Among 10 crystals of space group F-43m, I looked for one with a density of 6.8 g/cm³, within 0.3 g/cm³, calculating one at a time with PET-OMAD-S in UPET.

For guidance I had the mean atomic mass of all candidates already, as in this table.

| candidate | mean atomic mass (u) |
|---|---|
| TaRuW2 | 162 |
| LaYAl4 | 56 |
| CsRbW4O12 | 64 |
| MgCdAgSn | 91 |
| GaIn4CuS8 | 61 |
| GaInSb2 | 107 |
| Li2InCd | 60 |
| InNiPd2 | 97 |
| RbKTiCl6 | 43 |
| KLaHfNbO6 | 55 |

Earlier results for crystals of space group F-43m show that those with a higher mean atomic mass mostly have a higher density as well, so I used that to guide the choice. The first candidate was TaRuW2, and its density came out as 17.3 g/cm³. To bring the value down, I chose CsRbW4O12, with a lower mean atomic mass of 64 u, and it gave 6.9 g/cm³. That puts it within the tolerance, so I stopped the search with this crystal.